# Finding the strain along [100] under uniaxial stress that gives W3MoS8 (Imm2) a chosen volume per atom

Our target is a volume per atom of 17.83 Å³ for W3MoS8 (Imm2), with a tolerance of 0.01 Å³. The setting we vary is the strain along [100] under uniaxial stress, and each run uses r2SCAN+D3(BJ) in VASP. Runs are limited to -1.5, -1, -0.5 and 0 %, and no other setting can be chosen.

At -1.5 %, the first calculation gives 17.77 Å³.

So far the result is too low, and stretching a crystal usually gives it more volume. The search therefore moves to -1 %, on the side that corrects this, and obtains 17.83 Å³.

This meets the target within the tolerance, and the search is complete after two runs.